**Worked example: which pressure yields the wanted lattice parameter a for Zr4As4C (I4/mmm)**

Exercise: find the pressure for which the lattice parameter a of Zr4As4C (I4/mmm) equals 4.635 Å to within 0.003 Å. We use PBEsol, as implemented in GPAW. Runs are possible only at the settings 0, 1.5, 3 and 6 GPa.

At 1.5 GPa, the calculation gives 4.617 Å. We have a value that is too low. It is known that pressure usually shortens the lattice parameters. That points the search toward 0 GPa. With 0 GPa we obtain 4.634 Å. The value matches the target within the tolerance. The search is complete after two runs.